Problem: which of 10 crystals that contain gallium has a volume per atom of 13.16 Å³, within 0.60 Å³? The volume per atom is calculated for one candidate at a time with MACE-MPA-0+D3(BJ) in MACE. The mean atomic mass of each candidate is already known and listed below.

| candidate | mean atomic mass (u) |
|---|---|
| Ga5InAs5P (Cm) | 72 |
| Ga2SiGeO7 (Cm) | 32 |
| Al2Ga9InSe3S9 (P31m) | 55 |
| Ga6SbAs2P3 (Cm) | 65 |
| Al2GaSbAs2 (Cm) | 66 |
| AlGa2P3 (P3m1) | 43 |
| LuAlGa2S6 (R3) | 53 |
| AlGaSe3 (Pmn2_1) | 67 |
| AlGa2In9Se12 (P31m) | 89 |
| Al4GaN5 (Imm2) | 25 |

Here we rely on earlier results for crystals that contain gallium, in which a higher mean atomic mass mostly goes together with a larger volume per atom. We begin with Ga5InAs5P and obtain 23.40 Å³. To bring the value down, AlGa2P3 is calculated (mean atomic mass 43 u, lower): 20.23 Å³. To bring the result down, the search picks a crystal with a lower mean atomic mass: Al4GaN5 (25 u). It gives 10.65 Å³. Next, a linear estimate gives a mean atomic mass of about 30 u, and Ga2SiGeO7, with 32 u, is the closest candidate left. It gives 10.97 Å³. In this exercise the search finds no crystal. The results so far, read with the guiding rule, narrow the mean atomic mass of the wanted crystal to the range from 32 u to 43 u. No untried candidate has a value in that range. The best result, 10.97 Å³, belongs to Ga2SiGeO7.